The question to be answered is at which strain along [1-100] under uniaxial stress the volume per atom of ZnS (R3m) reaches 19.746 Å³, within 0.006 Å³. It is answered by calculations with Stillinger-Weber in LAMMPS 22 Jul 2025. Calculations can be carried out at the following settings only: -4.5, -3, -1.5 and 0 %.

The search is begun at -1.5 %, where 19.684 Å³ is found.

It is known that stretching a crystal usually gives it more volume. With the current value too low, the setting is therefore moved to 0 %, and 19.749 Å³ is obtained. The target of 19.746 Å³ is thus met within the tolerance, and the search is complete after two runs.